Biaxial strain in the (001) plane as a control on the density of BaCu2S2 (I4/mmm)

Using PBEsol in Quantum ESPRESSO, we searched for the biaxial strain in the (001) plane giving a density of 5.92 g/cm³ for BaCu2S2 (I4/mmm), to within 0.01 g/cm³. The search was limited to the settings for which runs were possible, namely 0, +1, +2 and +3 %.

At 0 %, the first result was 5.95 g/cm³. +2 % came next and gave 5.83 g/cm³. It was chosen because the value had been too high and stretching a crystal usually lowers its density. The results at 0 % and +2 % bracketed the target. A run at +1 %, between the two, gave 5.90 g/cm³. Between the neighbouring settings 0 % and +1 % the result passed the target of 5.92 g/cm³, but both values were outside the tolerance. We therefore recorded +1 %, whose value of 5.90 g/cm³ was closest, and noted that a straight line between the two results reached the target at about +0.6 %.

The table below lists all runs described above, in the order in which they were made.

| strain (%) | density (g/cm³) |
|---|---|
| 0 | 5.95 |
| 2 | 5.83 |
| 1 | 5.90 |